Which of 9 crystals that contain zirconium has a density of states near the Fermi level of 0.521 states/eV per atom, within 0.030 states/eV per atom? To answer this, the candidates are calculated one at a time with optB88-vdW in SIESTA 5.4.2. The geometry of each crystal was relaxed beforehand, using r2SCAN.

The candidates and their known values of mean atomic mass are shown below.

| candidate | mean atomic mass (u) |
|---|---|
| ZrHf5N2 (C2) | 126.46 |
| Zr3HfC4 (Pm-3m) | 62.53 |
| BaSrZrNbO6 (Pmmm) | 50.51 |
| Zr2N (rutile) | 65.48 |
| ZrTaC (P3m1) | 94.73 |
| Zr3TiC4 (Pm-3m) | 46.20 |
| Zr3NbC4 (Pm-3m) | 51.83 |
| ZrHf5C2 (C2) | 125.96 |
| ZrHf5O2 (C2) | 126.96 |

Earlier results for crystals that contain zirconium show that those with a higher mean atomic mass mostly have a higher density of states near the Fermi level. This guides the choice.

First, ZrHf5C2 is calculated. The result is 0.766 states/eV per atom.

The result is too high. The next candidate is ZrTaC, with a lower mean atomic mass of 94.73 u. It gives 0.984 states/eV per atom.

For ZrTaC, the value moved away from the target, against the rule. The mean atomic mass alone does not decide the result. The search continues. Because the last value is too high, the next candidate should have a lower mean atomic mass. Zr3TiC4, at 46.20 u, is chosen and yields 0.139 states/eV per atom.

By a linear estimate, the target needs a mean atomic mass of about 68.14 u. Among the remaining crystals, Zr2N is closest (65.48 u). It gives 0.534 states/eV per atom.

This crystal fits. Four runs were made in all.